Question: at which biaxial strain in the (0001) plane does the volume per atom of In2Ag3Au (P-6m2) reach 19.1 Å³, within 0.1 Å³? We answer this with PBEsol calculations in GPAW 26.7.0. Runs can be done at 0, +1.2, +2.4 and +3.6 % and nowhere else. Any answer has to come from one of these settings.

Run 1 is at +1.2 % and gives 18.8 Å³.
So far the result is too low. From physics, stretching a crystal usually gives it more volume. The next setting is chosen on the side this points to. +3.6 % gives 19.5 Å³.
From a linear estimate, the target lies at about +2.2 %. We pick +2.4 %, the nearest available setting, and get 19.1 Å³.
The result falls within the tolerance. The search is done, with three runs in total.